**On the biaxial strain in the (0001) plane required for a given minimum direct gap of K2TaNbO6 (R3m)**

The question is at which biaxial strain in the (0001) plane the minimum direct gap of K2TaNbO6 (R3m) reaches 2.714 eV, within 0.020 eV. I approached it with RPBE calculations in GPAW 26.7.0. Structural relaxation was carried out separately, with PBE, prior to these calculations. Runs are possible at 0, +1.5, +3 and +4.5 % and at no other settings.

At 0 %, the calculation gives 2.288 eV. An extreme setting was used first, and the value it produced is too low. The remaining options are all on one side, so the next run is at +1.5 %, with the result 2.424 eV. A straight line through the last two runs reaches the target at about +4.7 %. The nearest available setting is +4.5 %, which gave 2.704 eV. The result is within the tolerance, which ends the search after three runs.

For reference, the table below lists all runs described above, in the order in which they were made.

| strain (%) | minimum direct gap (eV) |
|---|---|
| 0 | 2.288 |
| 1.5 | 2.424 |
| 4.5 | 2.704 |